### The minimum direct gap of Mg2AsI (P3m1) as a function of biaxial strain in the (10-10) plane

For Mg2AsI (P3m1), we seek the biaxial strain in the (10-10) plane at which the minimum direct gap equals 1.49 eV within 0.01 eV, using LDA calculations in FLEUR. The structures used here come from an earlier relaxation with PBEsol. For reference, the available settings are -2.25, -1.5, -0.75 and 0 %, and no others.

A first run is made at 0 %. The result is 1.45 eV.

Since the first run already used the outermost setting and fell short, only one side of the range is left to try. With -1.5 %, the value comes out at 1.51 eV.

The last two points define a straight line that meets the target at about -1.00 %. At -0.75 %, the closest available setting, the value is 1.48 eV.

The result meets the target within the tolerance, which ends the search after three runs.